The net spin moment per atom of AlCu4 (R-3m) is calculated at several values of share of Cu replaced by Co with PBEsol in VASP, until it reaches 0.363 μB to within 0.100 μB. Runs can be carried out at 12.5, 62.5, 75 and 100 %, and nowhere in between.

At 100 %, the first calculation gives 1.110 μB. With the first result too high at an end of the range, only one side of the settings was left to try. Setting 62.5 % came next and yielded 0.649 μB. The change was in the right direction but insufficient. At 12.5 %, further along, the result is 0.085 μB. No available setting reaches 0.363 μB within the tolerance. The adjacent settings 12.5 % and 62.5 % give results on either side of it. Setting 12.5 % is the closer, with 0.085 μB, and a linear estimate between the two gives about 37 %.